The aim was to find the biaxial strain in its plane at which the film height of ZrS2 (single layer) came to 2.86 Å, within 0.01 Å. The runs used PBEsol in Quantum ESPRESSO 7.5. Only a fixed set of settings was available for the simulations: -1, 0, +1 and +2 %.

A first calculation at 0 % yielded 2.90 Å. The value was above the target, but one run gave no direction, so the next was made at -1 %, giving 2.93 Å. A straight line through the last two runs reached the target at about +1.3 %. The nearest available setting was +1 %, which gave 2.86 Å. That settled it. The result lay within the tolerance, and three runs had been enough.